Finding a chosen effective hole mass among crystals of space group Cm

Which of 13 crystals of space group Cm has an effective hole mass of 0.64 mₑ, within 0.05 mₑ? The effective hole mass is calculated for one candidate at a time. The calculations use PBEsol in VASP 6.6.1.

The minimum direct gap of every candidate is known from earlier calculations. Here they are.

| candidate | minimum direct gap (eV) |
|---|---|
| BeCu2SiSeS3 | 1.3 |
| ZnCd3Se3S | 0.6 |
| ZnCd6S7 | 1.1 |
| MgPb4SeS4 | 0.8 |
| Mg6Cd2SeS7 | 2.2 |
| Ga4AsP3 | 1.3 |
| LuGaO3 | 2.7 |
| ScInO3 | 2.8 |
| Si3GeC4 | 2.7 |
| Y3ScSi6N8O6 | 3.0 |
| MgZn2SnO4 | 1.3 |
| Zn3CdTeSeS2 | 0.4 |
| InBN2 | 0.9 |

The choice is guided by earlier results. In crystals of space group Cm, the minimum direct gap and the effective hole mass mostly rise together. A larger minimum direct gap points to a larger effective hole mass.

1. MgPb4SeS4 is calculated first. The result is 0.19 mₑ.
2. That is too low. So the next crystal should have a larger minimum direct gap. The choice is BeCu2SiSeS3, with a minimum direct gap of 1.3 eV. It gives 0.49 mₑ.
3. The value is too low. The next crystal, Mg6Cd2SeS7, has a larger minimum direct gap: 2.2 eV. It gives 0.60 mₑ.

This is the crystal we were looking for.